Among 12 crystals that contain thallium, a crystal with a band gap on the k-point mesh of 3.6 eV (tolerance 0.1 eV) is sought. Candidates are calculated one after the other with PBE+U using VASP 6.6.1. Zero stands for any gap under 0.1 eV. The formation energy of each candidate is known from earlier calculations and is listed in the following table.

\begin{tabular}{lrr}
\hline
candidate & structure & formation energy (eV/atom) \\
\hline
TlNi2PbF9 & C2/c & -2.33 \\
NaCrTl2F6 & Fm-3m & -2.71 \\
GdTl6Fe6 & Immm & 0.28 \\
V2CrTl3O6 & C2/m & -1.77 \\
GdTlAg2S3 & Pnma & -1.07 \\
MnGaTl2F7 & Imma & -2.66 \\
CrTlO3 & Pnma & -1.69 \\
RbV2TlO6 & Pm & -2.15 \\
V4InTlO9 & C2/m & -2.17 \\
Ba2MnTl2O6 & I4/mmm & -1.99 \\
MnTlPO4 & P2\_1/c & -2.30 \\
RbCrTl2O3 & Pnma & -1.31 \\
\hline
\end{tabular}

Earlier results for crystals that contain thallium show that a higher formation energy mostly goes with a smaller band gap on the k-point mesh. This is used to guide the choice of candidates.

Starting with MnGaTl2F7, the result is 3.2 eV. Too low a value calls for a lower formation energy, and NaCrTl2F6, with −2.71 eV/atom, is calculated next, yielding 3.6 eV. This is the crystal that was sought, and the search ends after two runs.